Calculations with r2SCAN in VASP are used to find out at which biaxial strain in the (001) plane the c-axis lattice thermal conductivity at 300 K of Mg4ZnO5 (I4/mmm) equals 16.65 W/(m K), within 0.10 W/(m K). Only the following settings are available for runs: -1.2, 0, +1.2 and +2.4 %.

At 0 %, the starting point, the result is 16.24 W/(m K). The first value lies below the target. To learn which way to move, we add a run at +2.4 %, giving 14.39 W/(m K). We moved away from the target, so the next run is at -1.2 %, on the opposite side. It gives 16.71 W/(m K). We have reached the target of 16.65 W/(m K) within the tolerance, which ends the search. Between the runs, interpolation puts the exact target of 16.65 W/(m K) at about -1.05 %.